Finding the biaxial strain in the (110) plane that sets the in-plane stress of Cs2SnPbBr6 (P4/mmm)

For Cs2SnPbBr6 (P4/mmm), the biaxial strain in the (110) plane is changed until the in-plane stress is 0.303 GPa, within 0.070 GPa. All runs are done with PBE in Quantum ESPRESSO. Only the values -2.4, -1.2, +1.2 and +2.4 % can be sampled in the calculations.

At -2.4 %, the first run gives -0.831 GPa. The value is too low at this point. We moved to +1.2 %, since more stretching needs more tensile stress. The new value is 0.348 GPa.

This meets the target of 0.303 GPa within the tolerance. The search ends. Between the runs, an interpolation puts the exact value of 0.303 GPa at about +1.06 %.